The aim is to find the pressure at which CoNi2Si6 (Immm) has a lattice parameter c of 11.217 Å, within 0.009 Å. The lattice parameter c is calculated with PBEsol in VASP 6.6.1. Calculations are available only at 0, 2.5, 5 and 10 GPa.

A first calculation at 0 GPa gives 11.317 Å. It is known that pressure usually shortens the lattice parameters. With the value so far too high, the search moves to 5 GPa, which yields 11.215 Å. This run is within the tolerance, and the search concludes after two runs.